Question: at which biaxial strain in the (0001) plane does the minimum direct gap of MgPbSeS (P-6m2) reach 1.197 eV, within 0.010 eV? Answered with SCAN calculations in VASP. Calculations can be done at -0.8, 0, +0.8 and +1.6 % only.

First run at 0 %: 1.385 eV. This is too high, but one point gives no direction. Trying +0.8 %, which gives 1.293 eV. A straight line through the last two runs reaches the target at about +1.63 %. Nearest available setting: +1.6 %, giving 1.203 eV. That is near enough to 1.197 eV, so the search ends after three runs.

The full set of runs follows, in order of execution.

\begin{tabular}{lr}
\hline
strain (\%) & minimum direct gap (eV) \\
\hline
0 & 1.385 \\
0.8 & 1.293 \\
1.6 & 1.203 \\
\hline
\end{tabular}